### Matching a required longitudinal speed of sound within crystals of two elements

The question is which of 11 crystals of two elements has a longitudinal speed of sound of 4.790 km/s, within 0.200 km/s. I calculate the longitudinal speed of sound with MACE-MPA-0+D3(BJ) in MACE, one candidate at a time. The table below gives the known mean atomic mass of each candidate.

```
candidate  structure  mean atomic mass (u)
GaN         wurtzite                    42
CdSe        wurtzite                    96
ZrO2        P4_2/nmc                    41
AlN         wurtzite                    20
InN         wurtzite                    64
CdTe2           Pa-3                   123
CdTe        wurtzite                   120
InP         wurtzite                    73
CdTe          P3_221                   120
SrS        rock salt                    60
HfO2        fluorite                    70
```

Earlier results for crystals of two elements show that those with a higher mean atomic mass mostly have a lower longitudinal speed of sound. This relation guides the choice among the candidates. I began with ZrO2. Its longitudinal speed of sound comes out as 6.628 km/s. That is too high, so the next candidate should have a higher mean atomic mass. I chose HfO2, whose mean atomic mass is 70 u. It gives 6.185 km/s. Since the result is above the target, I picked a crystal with a higher mean atomic mass: CdSe, at 96 u. It gives 3.296 km/s. Linear estimate from the last two results: a mean atomic mass of about 83 u. Nearest remaining candidate: InP, with 73 u. Result: 4.752 km/s. The result meets the target value 4.790 km/s, so this is the crystal I was looking for.